The mean nearest-neighbour distance of AlGaIn2P4 (Cm) is to be brought to 2.403 Å, within 0.001 Å, by adjusting the biaxial strain in the (001) plane. All runs use r2SCAN in the unnamed code. The runs were restricted to -3, -2, -1 and 0 %, and no other settings can be evaluated.

A first calculation is made at 0 %, with the result 2.412 Å. At this stage the result is too high. It is known that stretching a crystal usually moves its atoms apart. The search therefore moves to -1 %, where the value is 2.403 Å. This meets the target within the tolerance. The search concludes after two runs.